# Strain along [110] under uniaxial stress required for a given minimum direct gap in AlPO4 (I-4)

Target: minimum direct gap of AlPO4 (I-4) equal to 5.678 eV, within 0.004 eV. The strain along [110] under uniaxial stress needed is found from PBEsol calculations in VASP. Calculations can be carried out at -1.2, 0, +1.2 and +2.4 % and at no other settings.

The search begins at 0 %, which gives 5.741 eV.

Above target. To learn the direction, +2.4 % is tried next: 5.678 eV. The result lies within the tolerance of the target, so the search was ended after two runs.